Which pressure gives NiMo6S8 (R-3) the wanted density

Finding the pressure at which the density of NiMo6S8 (R-3) is 6.03 g/cm³, within 0.03 g/cm³, took several PBEsol calculations in VASP 6.6.1, which I describe below. The settings open to us are 0, 4, 8 and 12 GPa, and no other values can be run.

I started at 0 GPa and got 5.81 g/cm³.

Since the value was too low and pressure raises the density, the sensible next step was 4 GPa. It gave 6.05 g/cm³.

Since this lies within the tolerance, the search was complete after two runs.

Interpolating between the runs, exactly 6.03 g/cm³ would be reached at about 3.67 GPa.